I want to know at which thickness of a film with (10-10) faces the electron affinity of CdTe (wurtzite) comes to 3.994 eV, within 0.030 eV. To find out, I run PBEsol calculations in GPAW 26.7.0. I can only run the calculation at the following settings: 4, 7.9, 11.9 and 15.8 Å.

My first run is at 15.8 Å. The result is 4.118 eV. Since I began at an extreme setting and the value was too high, every remaining candidate lies on one side of it. I therefore move to 11.9 Å and obtain 4.012 eV. With this I have reached 3.994 eV within the tolerance, after two runs in all.